Matching a target band gap within a set of crystals that contain gallium

In this protocol the band gap of 12 crystals that contain gallium is calculated one crystal after the other with r2SCAN in GPAW 26.7.0 until one of them reaches 1.0 eV within 0.2 eV. The geometries entering the calculations had been obtained earlier by relaxation with PBEsol. Already available for every candidate is the mean atomic mass, listed in the following table.

```
candidate    structure  mean atomic mass (u)
Al2GaAsN2        I-4m2                 37.77
GaIn2AsP2        I-4m2                 72.71
Al2GaSb2As          Cm                 73.69
Al4GaAsP4          I-4                 37.65
LuAl2GaO6           R3                 39.47
Al4GaInAs6        C222                 61.83
AlGa2As3         I-4m2                 65.20
Y2AlGaO6           R-3                 37.05
GaInAs2          P-4m2                 83.60
Ga4SbAs3          Amm2                 78.18
AlGa7Sb8          Pmm2                 93.07
Al2Ga3As3P2         Cm                 54.98
```

In earlier results for crystals that contain gallium, those with a higher mean atomic mass have mostly shown a smaller band gap, and the selection of candidates relies on this.

We begin with Al2GaSb2As, and the calculation gives 0.7 eV. To raise the value toward the target, a crystal with a lower mean atomic mass is chosen next: GaIn2AsP2, at 72.71 u, which gives 0.9 eV. That agrees with the target of 1.0 eV closely enough, so this is the crystal in question, and the search stops.